## Which biaxial strain in the (001) plane brings ZrO2 (P4_2/nmc) to the desired band gap

The question was at which biaxial strain in the (001) plane the band gap of ZrO2 (P4_2/nmc) comes to 6.9 eV, within 0.1 eV. I answered it by calculations with GLLB-SC in GPAW. The crystal structures had been relaxed beforehand with PBEsol. Runs are possible only at the following settings: 0, +1.2, +2.4 and +3.6 %.

I began at +2.4 %, which gave 6.6 eV. This value is too low. As one run does not show which way to go, I tried 0 % next, which gave 7.2 eV. A linear estimate from the last two runs places the target at about +1.2 %. I ran the nearest available setting, +1.2 %, and obtained 6.9 eV. With this result the target is met within the tolerance, after three runs.